Problem: find the pressure at which the lattice parameter a of MnNi (CsCl type) reaches 2.844 Å within 0.003 Å. The lattice parameter a is calculated with PBEsol in Quantum ESPRESSO. Only the settings 0, 5, 10 and 15 GPa can be computed.

Run 1: at 15 GPa, result 2.802 Å. It is known that pressure usually shortens the lattice parameters. With the present value too low, the next run uses 10 GPa and gives 2.821 Å. A straight line through the last two runs reaches the target at about 3.9 GPa. The nearest available setting is 5 GPa, which gives 2.843 Å. The tolerance is met, and no further runs are needed. The search took three runs.

The following table lists each run described above, in the order performed.

```
pressure (GPa),a (Å)
15,2.802
10,2.821
5,2.843
```